**Setting the mean nearest-neighbour distance of ZrN (rock salt) by thickness of a film with (001) faces**

This memo tracks a search on ZrN (rock salt). The thickness of a film with (001) faces is varied until the mean nearest-neighbour distance is 2.2452 Å within 0.0009 Å. All runs use PET-OMAD-S in UPET. We can run at 6.8, 11.4, 15.9 and 20.5 Å and at no other setting.

At 11.4 Å, the first calculation gives 2.2328 Å. Too low, and one point cannot show the trend. Second run at 15.9 Å: 2.2351 Å. Right direction, too small a step. We go on to 20.5 Å. Result: 2.2455 Å. The target was 2.2452 Å. This result is within the tolerance, so the search stops.